Tuning the pressure of Sn (diamond) by biaxial strain in the plane normal to [001]

For Sn (diamond), the pressure should reach 0.6 GPa, give or take 0.1 GPa. The setting varied is the biaxial strain in the plane normal to [001], and each run uses LDA in the unnamed plane-wave code. Runs are available only at the following settings: -3, -2.5, -2, -1.5, -1, -0.5, +0.5, +1, +1.5, +2, +2.5 and +3 %.

A first run at +1.5 % yields −0.6 GPa. Going to −0.5 % is the natural next step, because the value is too low and stretching a crystal lowers the pressure in it. The run at −0.5 % gives 0.2 GPa.

A linear estimate based on the last two runs suggests −1.50 %. Since −1.5 % is the nearest setting available, that is where the next run goes. It gives 0.7 GPa. This result is close enough to the target of 0.6 GPa, and the search stops after three runs.